### Selection from crystals of space group P4/mmm by density

The question was which of 13 crystals of space group P4/mmm has a density of 16.647 g/cm³, within 0.400 g/cm³. The density was calculated with PET-OMAD-S in UPET, for one candidate at a time. The mean atomic mass is already known for every candidate and is listed below:

| candidate | mean atomic mass (u) |
|---|---|
| Sr2HfTiO6 | 49.8 |
| ZnNiAu2 | 129.5 |
| Y6GaPbC2 | 83.4 |
| Cd4Se3S | 89.8 |
| Ti2NbRu3 | 82.0 |
| CdPbTe2 | 143.7 |
| BaSrBi6 | 184.9 |
| WMo3 | 117.9 |
| Cd4CuPt | 118.0 |
| CsNb2TlO7 | 57.7 |
| LiZnPt6 | 155.3 |
| NbRhIr2 | 145.1 |
| CaMgF4 | 23.4 |

Earlier results for crystals of space group P4/mmm show that those with a higher mean atomic mass mostly have a higher density, and this was used to guide the choice of candidates.

For CaMgF4, the first candidate, the density came out as 3.340 g/cm³. To bring the result up, LiZnPt6 was taken next, as its mean atomic mass of 155.3 u is higher. It gave 18.114 g/cm³. The last two results, joined by a straight line, reach the target at a mean atomic mass of about 142.2 u. The candidate nearest to this, CdPbTe2 (143.7 u), gave 7.871 g/cm³. By a linear estimate through the last two results, the target lies at a mean atomic mass of about 153.6 u. Among the remaining candidates, NbRhIr2 is closest, at 145.1 u, and gave 16.608 g/cm³. After four runs, NbRhIr2 was found to meet the target, with 16.608 g/cm³.